The task was to find the biaxial strain in the (0001) plane at which the mean nearest-neighbour distance of Zr2CN (R-3m) reached 2.3247 Å, within 0.0020 Å. This was answered with calculations using PET-OMat-S in UPET. Runs could be carried out only at 0, +1, +2 and +3 %.

A first run was made at +3 %. It gave 2.3575 Å. Because stretching a crystal usually moves its atoms apart, a value that was too high pointed towards +1 %. The run at +1 % gave 2.3349 Å. Drawing a straight line through the last two results gave about +0.1 % for the target. The run at 0 %, the nearest possible setting, gave 2.3242 Å. This was within the tolerance, and the search ended there.